At which strain along [001] under uniaxial stress does the mean nearest-neighbour distance of Rh (fcc) come to 2.653 Å, within 0.002 Å? Calculations with OFR2 in VASP 6.6.1 are used to answer this. Only the following settings can be computed: -3, -2, -1 and 0 %.

At -3 %, the first calculation gives 2.650 Å. The next run uses -1 % and gives 2.668 Å. It was chosen because the value so far is too low and stretching a crystal usually moves its atoms apart.

With the target bracketed by -3 % and -1 %, the next setting is -2 %. The result is 2.659 Å. Between -3 % and -2 % no further setting is available, and the target of 2.653 Å falls between their results. Neither is close enough. -3 % comes nearest with 2.650 Å. A linear estimate puts the target at roughly -2.7 %.